Among 11 crystals that contain selenium, we seek one whose density is 4.970 g/cm³ within 0.090 g/cm³, calculating candidates one by one with PBE in GPAW 26.7.0.

Each candidate comes with a known mean atomic mass, listed here.

| candidate | structure | mean atomic mass (u) |
|---|---|---|
| ZnCd2Se3 | P3m1 | 87.85 |
| NaSbSe2 | R-3m | 75.67 |
| ScAgSe2 | P4/mmm | 77.69 |
| Ge6SeS5 | P-3m1 | 56.25 |
| HfTiSe4 | Pm | 90.37 |
| ScNbSe3 | R-3 | 74.96 |
| WSe3 | ReO3 type | 105.19 |
| Zn5CdSe3S3 | P3m1 | 64.37 |
| HgSe | zinc blende | 139.78 |
| MgCdSe2O8 | C2/m | 35.22 |
| Ag3BSe3 | R-3c | 81.62 |

Earlier results show a trend among crystals that contain selenium: the mean atomic mass and the density mostly rise together, so a higher mean atomic mass points to a higher density. The candidates are chosen accordingly.

The search opens with HgSe, at 7.532 g/cm³. Since the result exceeds the target, the next choice is ScNbSe3, whose mean atomic mass of 74.96 u is lower. It yields 5.542 g/cm³. Joining the last two points by a straight line gives about 56.33 u as the mean atomic mass for the target. Among those left, Ge6SeS5 at 56.25 u is nearest, with a result of 4.579 g/cm³. The last two results, taken along a straight line, suggest a mean atomic mass of roughly 63.85 u. Among the candidates left, Zn5CdSe3S3 with 64.37 u is the closest match and gives 4.698 g/cm³. After four runs, the search stops short of its aim. The accumulated results and the guiding rule place the mean atomic mass of the wanted crystal between 64.37 u and 74.96 u. None of the remaining candidates lies in that interval, and the nearest value obtained was 4.698 g/cm³, for Zn5CdSe3S3.